Calculations with PBEsol in VASP 6.6.1 are used to find the biaxial strain in the (0001) plane at which NaRhO2 (R-3m) has a minimum optical phonon frequency of 179.1 cm⁻¹, within 0.6 cm⁻¹. The set of permitted settings is limited to -4.5, -3, -1.5 and 0 %.

The search starts at 0 %, where the result is 174.7 cm⁻¹. Only settings on one side of the first run remain, since that run sat at the end of the range and fell below the target. Running -3 % gives 182.7 cm⁻¹. From the last two runs, a linear estimate places the target at about -1.7 %. At -1.5 %, the nearest setting available, the result is 179.2 cm⁻¹. The result matches the target 179.1 cm⁻¹ within the tolerance, so no further runs are needed.

The complete sequence of runs, as performed, is given in the table that follows.

<table>
<tr><th>strain (%)</th><th>min. optical phonon at Γ (cm⁻¹)</th></tr>
<tr><td>0</td><td>174.7</td></tr>
<tr><td>-3</td><td>182.7</td></tr>
<tr><td>-1.5</td><td>179.2</td></tr>
</table>